At which biaxial strain in the (010) plane does the density of Al2InN3 (Cm) reach 4.927 g/cm³, within 0.010 g/cm³? Calculations with MACE-MPA-0 in MACE 0.3.16 are used to find it. No settings other than -2.4, -1.2, 0, +1.2 and +2.4 % can be run.

The first run, at 0 %, gives 4.779 g/cm³.
Stretching a crystal usually lowers its density. With the value too low, -2.4 % is the next setting, and it yields 4.926 g/cm³.
This matches the target within tolerance. Two runs in total.